### Which biaxial strain in the (001) plane gives MgF2 (rutile) the desired volume per atom

We seek the biaxial strain in the (001) plane that brings the volume per atom of MgF2 (rutile) to 11.3 Å³. The tolerance is 0.1 Å³. Calculations use PET-MAD-S 1.6 in UPET. Calculations are available only at -1.5, 0, +1.5 and +3 %.

At 0 %, the result is 10.8 Å³. The value so far is too low. Since stretching a crystal usually gives it more volume, the next run uses +1.5 %. It gives 11.0 Å³. A straight line through the last two runs reaches the target at about +3.8 %. The nearest available setting is +3 %. It gives 11.3 Å³. The target is reached within the tolerance. In total, three runs were made.